A survey of crystals that contain selenium for a target maximum zone-centre phonon frequency without LO shift

The question is which of 11 crystals that contain selenium has a maximum zone-centre phonon frequency without LO shift of 268.3 cm⁻¹, to within 10.0 cm⁻¹. The maximum zone-centre phonon frequency without LO shift is calculated for one candidate at a time with MACE at the MACE-MPA-0 level. Previous calculations provide the mean nearest-neighbour distance for all of the candidates. These values are given below.

| candidate | mean nearest-neighbour distance (Å) |
|---|---|
| In4Te2SeS (Pm) | 2.725 |
| InCuSe2 (I-42d) | 2.499 |
| Zn3HgTe2SeS (P3m1) | 2.546 |
| TaNbSe5 (P2/m) | 2.465 |
| Hf3Nb2Se10 (I4/mmm) | 2.802 |
| FeSe2 (Pnnm) | 2.354 |
| LaSeO (Cmce) | 2.410 |
| GaIn3Te2Se2 (F222) | 2.906 |
| Zn6Te5Se (P31m) | 2.606 |
| InAuSeS (I2_12_12_1) | 2.509 |
| Cs2Zn3SeN2 (P6/mmm) | 2.459 |

Which candidate to try is decided with reference to crystals that contain selenium, for which earlier work shows that a larger mean nearest-neighbour distance is mostly accompanied by a lower maximum zone-centre phonon frequency without LO shift. We begin with GaIn3Te2Se2, which gives 208.7 cm⁻¹. To raise the result, a candidate with a smaller mean nearest-neighbour distance is needed, and Hf3Nb2Se10 (2.802 Å) is calculated next, giving 168.9 cm⁻¹. With Hf3Nb2Se10, the value has moved in the wrong direction, so factors other than the mean nearest-neighbour distance must play a part. The search goes on. To raise the result, a candidate with a smaller mean nearest-neighbour distance is needed, and In4Te2SeS (2.725 Å) is calculated next, giving 265.9 cm⁻¹. The result agrees with the target of 268.3 cm⁻¹ to within the tolerance, so this crystal is the one required.